The aim is to find the isotropic strain at which BeTe (zinc blende) has a pressure of -0.81 GPa (within 0.30 GPa), using PBE calculations carried out with the unnamed plane-wave code. Runs are restricted to -3, -2.5, -2, -1.5, -0.5, +0.5, +1, +1.5, +2, +2.5 and +3 %.

Starting at -0.5 %, the calculation yields 0.88 GPa. So far the result is too high, and compressing the lattice raises the pressure. The search therefore moves to +2 %, where the value is -2.97 GPa. Joining the last two runs by a straight line gives an estimate of about +0.60 %, and the closest setting that can be used, +0.5 %, gives -0.81 GPa. With this value inside the tolerance, the search is complete.